For TaN (P-62m), the biaxial strain in the (0001) plane is sought at which the volume per atom equals 11.61 Å³ within a tolerance of 0.03 Å³. The calculations use PET-OMAD-S in UPET 0.3.1. At settings other than 0, +1, +2 and +3 %, no runs could be done.

A first run is made at +3 %. It gives 11.76 Å³. It is known that stretching a crystal usually gives it more volume. With the current value too high, the search therefore moves to +2 %, where the result is 11.59 Å³.

This result is close enough to the target of 11.61 Å³, so the search stops here, after two runs in total. By interpolation between the runs, the setting that gives exactly 11.61 Å³ is about +2.12 %.